The aim is to find the pressure at which the density of H3C4S2NO (P-1) reaches 2.17 g/cm³, within 0.02 g/cm³, using r2SCAN+D3(BJ) calculations in the unnamed plane-wave code. For now, the runs are limited to the settings 0, 2, 4 and 6 GPa.

The first run, at 4 GPa, gives 2.13 g/cm³. So far the result is too low. It is known that pressure raises the density. Following this, the search moves to 6 GPa and obtains 2.23 g/cm³. No available setting gives a result within the tolerance. The target 2.17 g/cm³ falls between the results for 4 GPa and 6 GPa, two neighbours, and 4 GPa comes closest at 2.13 g/cm³. Interpolating in a straight line gives about 4.8 GPa.